**Selection by volume per atom among crystals of space group P6_3/mmc**

Which of 11 crystals of space group P6_3/mmc has a volume per atom of 30.10 Å³, within 0.60 Å³? To answer this, the volume per atom is computed for each candidate in turn, with SevenNet-0+D3(BJ) in SevenNet 0.13.0. For each candidate, the mean atomic mass is known in advance. The values are:

| candidate | mean atomic mass (u) |
|---|---|
| NaBeSb | 51 |
| MoSe2 | 85 |
| MoS2 | 53 |
| InSe | 97 |
| NaTaO2 | 59 |
| BiF3 | 66 |
| InS | 73 |
| AlInO3 | 38 |
| CaIn2P2 | 66 |
| LiTaO2 | 55 |
| KTaO2 | 63 |

In selecting candidates, use was made of the observation that crystals of space group P6_3/mmc with a higher mean atomic mass mostly have a larger volume per atom, according to earlier results.

For the first candidate, KTaO2, the volume per atom comes out as 13.02 Å³. To raise the result, a candidate with a higher mean atomic mass is selected: InSe (97 u), giving 29.82 Å³. As the result lies within the tolerance, the search ended with this crystal.